**The thickness of a film with (001) faces required for a set electron affinity in Ga2O3 (C2/m)**

The task is to determine the thickness of a film with (001) faces that brings the electron affinity of Ga2O3 (C2/m) to 5.298 eV, allowing a deviation of 0.006 eV. Each run is an r2SCAN+D3(BJ) calculation in the unnamed plane-wave code. Structural relaxation was carried out separately, with r2SCAN, prior to these calculations. Consider only 5.6, 11.3, 16.9 and 22.6 Å, since runs at any other setting are not possible here.

A first calculation at 16.9 Å gives 5.313 eV. Too high. To learn which way to move, a second run follows at 22.6 Å, giving 5.321 eV. The previous change went the wrong way. Going to the other side, at 11.3 Å, gives 5.297 eV. The value is accepted. In total, three runs were made.